## Biaxial strain in the (100) plane as a handle on the mean nearest-neighbour distance of ZnCu2GeSe4 (I-42m)

Task: find the biaxial strain in the (100) plane at which the mean nearest-neighbour distance of ZnCu2GeSe4 (I-42m) reaches 2.3648 Å, within 0.0010 Å. Each trial is an LDA calculation in CP2K. You may choose from -1, 0, +1 and +2 %, and no other settings are possible.

We start at 0 % and obtain 2.3712 Å.

So far the result is too high, and it is known that stretching a crystal usually moves its atoms apart. The search therefore continues with -1 % and obtains 2.3648 Å. The target of 2.3648 Å is now met within the tolerance, and the search is complete.